Our task is to find the strain along [001] under uniaxial stress at which MgSiSnO5 (Amm2) has an effective hole mass of 2.81 mₑ, within 0.01 mₑ. We shall do this by running PBE calculations in CP2K. These calculations start from crystal structures that had been relaxed with another method, namely r2SCAN. You cannot pick any setting you like, though. A run can be carried out at 0, +0.8, +1.6 and +2.4 % only.

We begin at +0.8 %, which gives 2.77 mₑ. Too low, then. One run alone does not show the direction, so we also run at +1.6 %, which gives 2.81 mₑ. That falls within the tolerance, and the search is complete.